Tuning the lattice parameter a of Sb2O5 (P2_1/c) through the pressure

For Sb2O5 (P2_1/c), where does the lattice parameter a hit 9.67 Å, to within 0.01 Å, as we vary the pressure? We find out with r2SCAN+rVV10 in the unnamed code. What we have to work with is a fixed set of settings, namely 0, 2.5, 5 and 10 GPa.

First we try 0 GPa. That gives 9.74 Å. What we have so far is too high. Physics helps here: pressure usually shortens the lattice parameters. Following that, the next setting is 2.5 GPa, and it gives 9.66 Å. That is close enough, and with two runs made the search is finished. For exactly 9.67 Å, interpolation between the runs gives about 2.19 GPa.